Search over share of Ge replaced by Zn for a target maximum atomic spin moment in Ni3Ge (Cu3Au type)

The search described below seeks the share of Ge replaced by Zn at which Ni3Ge (Cu3Au type) has a maximum atomic spin moment of 0.51 μB, within 0.01 μB, with every run done with r2SCAN in VASP. Before these calculations, all structures were relaxed with PBEsol. Runs are available at 25, 50, 75 and 100 % and at no other settings, which means the setting in question can only be one of these.

At 50 %, the first value obtained is 0.34 μB. The result falls short of the target, and a second point is needed to tell which way to move. At 100 %, the value is 0.50 μB. The result is within the tolerance of the target, which concludes the search.